Screening crystals that contain hafnium for a target density

This workflow searches 10 crystals that contain hafnium for a density of 14.0 g/cm³, accepting results within 0.3 g/cm³. Each candidate is calculated in turn with PBEsol in the unnamed plane-wave code. Each candidate's mean atomic mass has already been determined and is shown in the following table.

```json
[
  {"candidate": "Hf2B", "structure": "P6_3/mmc", "mean atomic mass (u)": 122.60},
  {"candidate": "HfN", "structure": "rock salt", "mean atomic mass (u)": 96.25},
  {"candidate": "HfGe2", "structure": "Cmcm", "mean atomic mass (u)": 107.92},
  {"candidate": "HfN", "structure": "Cmcm", "mean atomic mass (u)": 96.25},
  {"candidate": "HfRu", "structure": "CsCl type", "mean atomic mass (u)": 139.78},
  {"candidate": "HfSnO3", "structure": "R-3", "mean atomic mass (u)": 69.04},
  {"candidate": "HfO2", "structure": "rutile", "mean atomic mass (u)": 70.16},
  {"candidate": "HfIr3", "structure": "Cu3Au type", "mean atomic mass (u)": 188.79},
  {"candidate": "Hf3N4", "structure": "R-3m", "mean atomic mass (u)": 84.50},
  {"candidate": "SrHfO3", "structure": "cubic perovskite", "mean atomic mass (u)": 62.82}
]
```

The search draws on a trend seen in earlier results for crystals that contain hafnium, where a higher mean atomic mass mostly comes with a higher density. First, HfO2 is calculated, giving 9.3 g/cm³. Too low. The next choice is Hf2B, whose mean atomic mass of 122.60 u is higher, and it yields 13.3 g/cm³. A straight line through the last two results puts the target at a mean atomic mass of about 131.78 u. Of the remaining candidates, HfRu comes closest (139.78 u), and it gives 14.1 g/cm³. This is the crystal the search was looking for, so it ends here.